### Finding the pressure that gives Zr2HfO6 (I4/mmm) a chosen density

For Zr2HfO6 (I4/mmm), I searched for the pressure that gives a density of 7.66 g/cm³ within 0.01 g/cm³, using calculations with PET-OMat-S in UPET. Runs were possible only at 0, 1.5, 3, 4.5 and 6 GPa, so I had to choose from these values.

I started at 0 GPa and got 7.62 g/cm³. Because pressure raises the density, and my value was too low, I tried 3 GPa next and obtained 7.71 g/cm³. I drew a straight line through my last two results, which crosses the target near 1.3 GPa. The nearest setting available was 1.5 GPa, giving 7.66 g/cm³. The result is within the tolerance, which ended the search after three runs.